**Finding the biaxial strain in the (001) plane that gives GaSb (zinc blende) a wanted mean nearest-neighbour distance**

At which biaxial strain in the (001) plane does the mean nearest-neighbour distance of GaSb (zinc blende) reach 2.7023 Å, within 0.0020 Å? To answer this, calculations with PBE in VASP 6.6.1 are run at several settings. Runs can be made at -2, -1, 0, +1 and +2 %, but not at values in between or beyond these.

At −1 %, the initial run gives a value of 2.6808 Å.

The result up to this point is too low. It is known that stretching a crystal usually moves its atoms apart, so the setting has to be shifted accordingly, and with 0 % the calculation gives 2.6909 Å.

A linear estimate from the last two runs places the target at roughly +1.1 %, so the next run is at the nearest available setting, +1 %. It gives 2.7011 Å.

With this result inside the tolerance, the search stops, having taken three runs in total.

For reference, every run discussed so far is collected in the following table, in the order in which it was carried out.

```
strain (%)  mean nearest-neighbour distance (Å)
−1                                       2.6808
0                                        2.6909
1                                        2.7011
```